The question here is which of the 10 sheets that contain zirconium comes to an ionisation energy of 6.63 eV, to within 0.04 eV. Calculations are done one candidate at a time, with WC in SIESTA 5.4.2. For each candidate, the band gap is already known from earlier calculations and is given here.

| candidate | band gap (eV) |
|---|---|
| ZrSn3S8 | 0.6 |
| ZrHf2Se6 | 0.5 |
| Zr2SnS6 | 0.5 |
| ZrSe2 | 0.4 |
| ZrTiSnS6 | 0.7 |
| ZrHfSe2S2 | 0.4 |
| ZrHf2S6 | 1.1 |
| Zr2TiS6 | 0.5 |
| ZrHfSn2Se8 | 0.6 |
| ZrHfSn2S8 | 1.2 |

Earlier work on sheets that contain zirconium suggests that their band gaps and ionisation energies mostly rise together, a larger band gap going with a higher ionisation energy. That guided the selection here.

1. The first candidate is ZrHfSn2Se8, with an ionisation energy of 5.98 eV.
2. Too low. Moving to a larger band gap, the search takes ZrHf2S6, at 1.1 eV, which returns 6.38 eV.
3. The value is below the target, so ZrHfSn2S8 is chosen for its larger band gap of 1.2 eV. Its result is 6.63 eV.

The search ends with this crystal, whose result is within the tolerance.